Search over 13 crystals of space group P6_3/mmc that contain silicon. Target mean nearest-neighbour distance: 2.6852 Å within 0.0100 Å. Each candidate is a separate PBEsol calculation in Quantum ESPRESSO 7.5.

Each candidate's mean atomic mass is known in advance:

```
candidate  mean atomic mass (u)
RuSi                       64.6
TiSi                       38.0
Mn3W2Si                    93.4
Ta2V3Si                    90.5
Au2Si                     140.7
Pd2Si                      80.3
Ni2Si                      48.5
NiIrSi                     93.0
Nb2SiAs                    72.2
SiO2                       20.0
CoSi                       43.5
Pt2Si                     139.4
Ru2Si                      76.7
```

Earlier results for crystals of space group P6_3/mmc that contain silicon show a trend. Those with a higher mean atomic mass mostly have a larger mean nearest-neighbour distance. This guides the choice of the next candidate.

First: TiSi. Result: 2.4514 Å. Too low. So the next pick has a higher mean atomic mass. RuSi, with 64.6 u, gives 2.3245 Å. The rule of thumb fails for RuSi. Other factors besides the mean atomic mass matter. The search continues. To bring the value up, a candidate with a higher mean atomic mass is needed. NiIrSi, whose mean atomic mass is 93.0 u, gives 2.3897 Å. The result is below the target. Au2Si has a higher mean atomic mass (140.7 u) and is tried next. It gives 2.6837 Å. This is the crystal that was looked for. The search ends here.